**Search over biaxial strain in the (001) plane for a target in-plane stress in KMnF3 (cubic perovskite)**

The question for this part of the work was at what biaxial strain in the (001) plane the in-plane stress of KMnF3 (cubic perovskite) comes to −1.398 GPa, within 0.300 GPa. We answered it with PBEsol calculations in GPAW. The calculations could only be carried out at -2, -1, +1 and +2 %, so the answer has to be read from these settings.

A first run at +1 % yielded 1.295 GPa. Since more stretching needs more tensile stress, and the value found so far was too high, the search shifted to −1 %, where the result was −1.454 GPa. The result matches the target of −1.398 GPa within the tolerance, and with two runs made the search was finished. By interpolation between the runs, exactly −1.398 GPa corresponds to a setting of about −0.96 %.